At what pressure does Ca2TiCrO6 (P4/mmm) reach a volume per atom of 11.051 Å³, within 0.030 Å³? I worked it out with PBE calculations in VASP 6.6.1. For this I'm restricted to runs at 0, 4, 8 and 12 GPa.

I started at 0 GPa and got 11.276 Å³. The current value is too high. I went to 4 GPa because pressure lowers the volume per atom, and that run returned 11.036 Å³. That is within the tolerance, so I stopped there.